We want to find the strain along [001] under uniaxial stress at which Sn3Te2Se (I4/mmm) has a mean nearest-neighbour distance of 3.073 Å, to within 0.001 Å. The calculations are done with MS-B86bl in VASP. Each run must use one of the settings 0, +0.5, +1 and +1.5 %. Other settings are not available.

We start at 0 % and obtain 3.059 Å. Known from physics: stretching a crystal usually moves its atoms apart. With the current value too low, the search moves to +0.5 % and obtains 3.066 Å. A straight line through the two latest points gives about +1.00 %. We run the nearest available setting, +1 %, and get 3.072 Å. That is close enough to the target, and no further run is needed.